# In search of the right share of V replaced by Zn: the density of states near the Fermi level of ZrV2 (cubic Laves)

The aim here is to find the share of V replaced by Zn at which ZrV2 (cubic Laves) attains a density of states near the Fermi level of 0.984 states/eV per atom, to within 0.040 states/eV per atom. The answer comes from calculations with PBE, run in FLEUR. Within this study, a crystal can be computed at 0, 25, 50 and 75 % only.

A first calculation at 25 % yields 1.456 states/eV per atom. The value exceeds the target. Since one point alone gives no direction, a further run follows at 50 %, yielding 1.139 states/eV per atom. The change was in the right sense but too small, and the search proceeds further, to 75 %, where the result is 0.966 states/eV per atom. That is close enough to the target of 0.984 states/eV per atom, so the search stops after three runs. Interpolation suggests that the precise value of 0.984 states/eV per atom lies at around 72.4 %.